**Exercise: adjusting the biaxial strain in the (0001) plane to set the volume per atom of LaAlH6 (R-3m)**

We look for the biaxial strain in the (0001) plane that brings the volume per atom of LaAlH6 (R-3m) to 9.64 Å³, with a tolerance of 0.01 Å³, using rSCAN calculations in GPAW. Calculations can only be run at the following settings: -0.5, 0, +0.5 and +1 %.

At 0 %, the first calculation gives 9.56 Å³. The current value is too low, and stretching a crystal usually gives it more volume. This points towards +1 %, where the result is 9.73 Å³. A linear estimate from the last two runs puts the target at about +0.47 %. The nearest setting we can use is +0.5 %, giving 9.64 Å³. The target of 9.64 Å³ is met within the tolerance, and the search ends here.

The table below lists every run described above, in the order in which they were carried out.

```
strain (%)  volume per atom (Å³)
0                           9.56
1                           9.73
0.5                         9.64
```